Using WC in SIESTA, we searched for the biaxial strain in the (001) plane that brings the band gap of Ga2CdGeN4 (I-4) to 0.99 eV, with a tolerance of 0.01 eV. We took the crystal structures as relaxed earlier with PBEsol. The set of settings we were able to run comprises -1.5, -0.75, 0, +0.75 and +1.5 % and nothing else.

We began at +1.5 % and obtained 0.90 eV.

Since the first result was too low and had come from a setting at the edge of the range, every remaining candidate lay on a single side of it. The search moved to 0 %, and this run gave 0.95 eV.

A linear estimate from the latest two points places the target at roughly −1.20 %, and the run at the nearest setting, −1.5 %, returned 0.99 eV.

The target of 0.99 eV is therefore met at −1.5 %, where the value is 0.99 eV, and three runs were needed to get there.

The runs discussed in this report are summarised below, arranged in the order in which they were performed.

\begin{tabular}{lr}
\hline
strain (\%) & band gap (eV) \\
\hline
1.5 & 0.90 \\
0 & 0.95 \\
-1.5 & 0.99 \\
\hline
\end{tabular}